The task is to identify, among 11 crystals of space group P4/mmm, a crystal whose density equals 10.224 g/cm³ within 0.300 g/cm³. Calculations are performed with PBEsol in VASP for one candidate at a time.

Already available for every candidate is the mean atomic mass, listed in the following table.

```
candidate  mean atomic mass (u)
CaFeO2                    31.98
YSc2TiO6                  32.27
TiRuPb2O6                 65.93
W3Mo                     161.87
MgAlHC                    16.08
Co3Ni                     58.87
SrSnPb2                  155.18
Cu3Pd                     74.26
Nb4Cu3Ir                  94.31
KCeCo2O6                  39.31
Sc5GaP6                   40.03
```

The choice of candidate follows a trend seen in earlier results for crystals of space group P4/mmm: where the mean atomic mass is higher, the density is mostly higher as well. The calculation for TiRuPb2O6, the first candidate, yields 9.095 g/cm³. Since the result lies below the target, we turn to a crystal with a higher mean atomic mass, namely Nb4Cu3Ir at 94.31 u. It gives 10.603 g/cm³. The straight line through the last two results hits the target near 87.18 u in mean atomic mass. Of the crystals left, Cu3Pd is nearest, with 74.26 u. It comes out at 10.084 g/cm³. With this value inside the tolerance, the crystal sought has been found, and the search ends after three runs.